# Adjusting pressure to set the lattice parameter a of MnFe6Pt (Cmmm)

Calculations with PET-OMat-S in UPET were used to find the pressure at which the lattice parameter a of MnFe6Pt (Cmmm) came to 5.7747 Å, to within 0.0020 Å. Runs were available for 0, 1.5, 3 and 4.5 GPa, and only for these.

Starting at 3 GPa, the calculation returned 5.7887 Å. The value so far was too high. Because pressure usually shortens the lattice parameters, the next run used 4.5 GPa, which gave 5.7739 Å. Since this met the target within the tolerance, the search was complete after two runs. Exactly 5.7747 Å corresponded to about 4.42 GPa, by interpolation between the runs.